There are 11 candidates, all of them films that contain gallium. We want one with an ionisation energy of 5.22 eV, accurate to 0.05 eV. The calculations use LAK, run in VASP. The crystal structures were relaxed beforehand with r2SCAN. Earlier calculations give the band gap of each candidate. The table below lists these values.

```
candidate          crystal structure    film  band gap (eV)
AlGa2Sb2As(100)                 Imm2   8.6 Å          0.889
Al2GaIn2P5(11-20)                R3m   8.0 Å          1.976
ScGaN2(11-20)                   P3m1  10.1 Å          2.249
GaIn2Sb3(010)                   Imm2  20.3 Å          0.583
Al3GaInP5(11-20)                 R3m   3.9 Å          2.653
Ga2SeS(110)                   Pmn2_1  10.4 Å          1.906
GaAs(110)                zinc blende  12.1 Å          1.397
GaSb(10-10)                 wurtzite  11.2 Å          0.711
SrGaSiH(11-20)                  P3m1   8.3 Å          0.777
GaInP2(11-20)                   P3m1   6.0 Å          1.532
Al2GaAs2P(11-20)                P3m1   7.9 Å          1.738
```

We can use a trend found in earlier results for films that contain gallium. In these crystals, the ionisation energy is mostly higher where the band gap is larger. That guides our choice.

We start with GaSb(10-10). The calculation gives 4.60 eV. The result falls short of the target. The next candidate should have a larger band gap. We take GaAs(110), whose band gap is 1.397 eV, and obtain 5.23 eV. This is within the tolerance. So this crystal is the one we were looking for.